Which of 11 crystals with the Heusler structure that contain ruthenium has a lattice parameter a of 6.2736 Å, to within 0.0100 Å? To answer this, the lattice parameter a is calculated for one candidate at a time, with PBEsol in Quantum ESPRESSO. The table below gives the mean atomic mass of each candidate, which is known in advance.

```
candidate  mean atomic mass (u)
TiVRu2                     75.2
CuRu2Sn                    96.1
LiAl2Ru                    40.5
V2RuW                      96.7
NbAgRu2                   100.7
CrRu2Si                    70.6
TiTaRu2                   107.7
Ti2RuOs                    96.8
Al2CoRu                    53.5
TiNbRu2                    85.7
TaNbRu2                   119.0
```

Since earlier results for crystals with the Heusler structure that contain ruthenium show the lattice parameter a mostly to be larger when the mean atomic mass is higher, the candidates are chosen with this in mind.

We start with TiTaRu2. Its lattice parameter a is 6.1875 Å.

The result is below the target. We therefore move to a higher mean atomic mass and take TaNbRu2 (119.0 u), which gives 6.2747 Å.

Since this agrees with 6.2736 Å, the crystal sought has been found, after two runs.